In this example we have 8 crystals that contain tellurium and want to find one whose band gap is 1.64 eV, within 0.08 eV. The band gap is calculated for one candidate at a time, using r2SCAN0 in VASP. The structures used here were not relaxed with the same method but had been relaxed beforehand with PBEsol. For each candidate the mean atomic mass is known in advance, as the following table shows.

```json
[
  {"candidate": "ZnTe", "structure": "wurtzite", "mean atomic mass (u)": 96.49},
  {"candidate": "AgAu3Hg4Te4I4", "structure": "Pm", "mean atomic mass (u)": 157.45},
  {"candidate": "SrHfSb2Te2", "structure": "P4mm", "mean atomic mass (u)": 127.47},
  {"candidate": "HgPb3Te4", "structure": "R3m", "mean atomic mass (u)": 166.57},
  {"candidate": "BaSrTe2", "structure": "P4/mmm", "mean atomic mass (u)": 120.04},
  {"candidate": "Mg2TeS", "structure": "P3m1", "mean atomic mass (u)": 52.07},
  {"candidate": "CdHgTeSe", "structure": "R3m", "mean atomic mass (u)": 129.89},
  {"candidate": "ZnCd2Hg2Te5", "structure": "Imm2", "mean atomic mass (u)": 132.94}
]
```

We can let earlier results guide the search. Among crystals that contain tellurium, those with a higher mean atomic mass have mostly shown a smaller band gap.

The first candidate is Mg2TeS, and the calculation gives a band gap of 3.40 eV. The result is too high. Following our rule, we turn to ZnTe, which has a higher mean atomic mass of 96.49 u, and obtain 3.38 eV. This is too high, so we next try a crystal with a higher mean atomic mass: AgAu3Hg4Te4I4, whose mean atomic mass is 157.45 u. It gives 2.01 eV. To bring the value down toward the target, we pick a crystal with a higher mean atomic mass, namely HgPb3Te4 with 166.57 u. It yields 1.61 eV. This crystal therefore meets the target of 1.64 eV within the tolerance, and the search stops after four runs.